Finding the strain along a shortest lattice vector under uniaxial stress that gives Ga6Te3Se2S (single layer) the right minimum direct gap

Calculations with PBE in GPAW 26.7.0 are used to track down the strain along a shortest lattice vector under uniaxial stress at which the minimum direct gap of Ga6Te3Se2S (single layer) comes to 1.23 eV, allowing a margin of 0.01 eV. Runs are available at 0, +1.5, +3 and +6 % and at no other settings.

A first calculation at +6 % yields 0.97 eV. The search began at the edge of the range, where the result turned out too low. That narrowed the options to settings on one side only, and the following run, with +3 %, gives 1.10 eV. A linear estimate from the last two runs points to roughly 0.0 %, so the next run uses the nearest available setting, 0 %, and yields 1.23 eV. The result sits close enough to the target to count as a hit, and the search finishes after three runs.

Here is the full set of runs, in the order in which they were performed.

```
strain (%)	minimum direct gap (eV)
6	0.97
3	1.10
0	1.23
```